### Identification of a crystal with a prescribed density among crystals that contain silicon

A density of 5.0 g/cm³, within 0.1 g/cm³, is sought among 8 crystals that contain silicon. For this purpose, the candidates are calculated individually with VASP 6.6.1 at the PBE level. For all candidates, the mean atomic mass is available beforehand. The values are listed below.

| candidate | mean atomic mass (u) |
|---|---|
| SiPb (wurtzite) | 117.6 |
| SiGe3Sn2 (I4/mmm) | 80.6 |
| Si4S (I4/mmm) | 28.9 |
| SiS2 (I-42d) | 30.7 |
| RuSi4 (I4_1/amd) | 42.7 |
| HfSi2B4 (P-42m) | 39.7 |
| Si3GeC4 (P-43m) | 25.6 |
| AlSi2B4 (C2/m) | 18.1 |

The choice of the next candidate was guided by earlier results for crystals that contain silicon, according to which the density mostly rises with the mean atomic mass.

The search is started with RuSi4, which gives 4.6 g/cm³. As the value falls short of the target, a candidate with a higher mean atomic mass is chosen, namely SiGe3Sn2 (80.6 u), which yields 5.0 g/cm³. As this value lies within the tolerance of the target, the search among the crystals was concluded with this candidate.